## Screening crystals of space group C222 that contain phosphorus for a target band gap

The task was to identify which of 8 crystals of space group C222 that contain phosphorus has a band gap of 0.348 eV within 0.070 eV. The band gap was computed successively for individual candidates with r2SCAN in GPAW.

The following table gives the formation energy of the candidates, taken from earlier calculations.

\begin{tabular}{lr}
\hline
candidate & formation energy (eV/atom) \\
\hline
In6AsP5 & -0.39 \\
Al6AsP5 & -0.73 \\
Al2B4P5N & -0.19 \\
In4Cu2AsPSe4 & -0.50 \\
CdHgAs2P2 & -0.06 \\
Al2B4PN5 & -0.81 \\
Al6SbAs4P & -0.57 \\
Al4Cu2AsPSe4 & -0.72 \\
\hline
\end{tabular}

Earlier results establish a tendency within crystals of space group C222 that contain phosphorus: those with a higher formation energy mostly have a smaller band gap. The candidates were chosen with this in mind.

The calculation for Al6AsP5, taken first, gives 1.820 eV. To lower the result, we selected a crystal with a higher formation energy: Al2B4P5N, at -0.19 eV/atom. Its calculation yields 0.642 eV. Fitting a straight line to the last two points, the target corresponds to a formation energy near -0.06 eV/atom. CdHgAs2P2, at -0.06 eV/atom, is the nearest candidate left and yields 0.151 eV. With the target set at 0.348 eV, the search did not yield a matching crystal. The rule applied throughout, together with the results obtained, constrains the formation energy of the wanted crystal to lie between -0.19 eV/atom and -0.06 eV/atom. None of the candidates not yet examined falls in this window, and the best approximation remains CdHgAs2P2, with 0.151 eV.